# Looking for the right effective electron mass among crystals of space group Pm that contain nitrogen

Here we have 13 crystals of space group Pm that contain nitrogen, and we want the one whose effective electron mass is 0.740 mₑ, within 0.020 mₑ. We'll compute effective electron mass candidate by candidate with GLLB-SC in GPAW. The structures themselves were relaxed beforehand with PBE.

Let's start from what we have: the minimum direct gap of every candidate, known from earlier calculations.

```json
[
  {"candidate": "SiGePbN4", "minimum direct gap (eV)": 1.5},
  {"candidate": "Al2GaInN4", "minimum direct gap (eV)": 2.8},
  {"candidate": "Si2Ge3SnN8", "minimum direct gap (eV)": 3.6},
  {"candidate": "SiGeSnN4", "minimum direct gap (eV)": 2.9},
  {"candidate": "Al3InN4", "minimum direct gap (eV)": 3.5},
  {"candidate": "Si2Ge3PbN8", "minimum direct gap (eV)": 2.4},
  {"candidate": "SiGe3Sn2N8", "minimum direct gap (eV)": 2.5},
  {"candidate": "ZrSi5N8", "minimum direct gap (eV)": 4.7},
  {"candidate": "Zr3Si3N8", "minimum direct gap (eV)": 3.8},
  {"candidate": "GeSn5N8", "minimum direct gap (eV)": 1.2},
  {"candidate": "ScGa2BN4", "minimum direct gap (eV)": 3.6},
  {"candidate": "Si5PbN8", "minimum direct gap (eV)": 3.0},
  {"candidate": "HfSiGeN4", "minimum direct gap (eV)": 3.7}
]
```

Looking at earlier results for crystals of space group Pm that contain nitrogen, we see that a larger minimum direct gap usually comes with a larger effective electron mass. That tells us where to look.

We start with ScGa2BN4, and its effective electron mass comes out at 0.271 mₑ. This is too low. A crystal with a larger minimum direct gap is next. This is Zr3Si3N8, with a minimum direct gap of 3.8 eV. It gives 0.750 mₑ. This one meets the target of 0.740 mₑ within the tolerance, which makes it the crystal we were after.